At what pressure is the volume per atom of ReCl6 (R-3) equal to 20.74 Å³, within 0.20 Å³? rev-vdW-DF2 calculations in VASP give the answer. The search is limited to 0, 2, 4 and 6 GPa, as runs at other settings are not possible.

At 2 GPa the result is 21.71 Å³. 4 GPa comes next, because pressure lowers the volume per atom and the value so far is too high. It gives 20.60 Å³. Close enough to the target. Search finished after two runs.